Finding the biaxial strain in the (11-20) plane at which Mg3SeS2 (P-3m1) reaches a wanted in-plane stress

For Mg3SeS2 (P-3m1), we ask which biaxial strain in the (11-20) plane gives an in-plane stress of −1.87 GPa, with a tolerance of 0.30 GPa, and answer it with LDA runs in VASP. Runs can be performed at -2, -1, +1 and +2 %, but not at any intermediate setting.

Our first run is at −2 % and gives −3.60 GPa. Because more stretching needs more tensile stress, a value that is too low points toward −1 %. That run gives −1.74 GPa. This is within the tolerance, so the search ends here after two runs. To hit −1.87 GPa exactly, interpolation suggests a setting of about −1.07 %.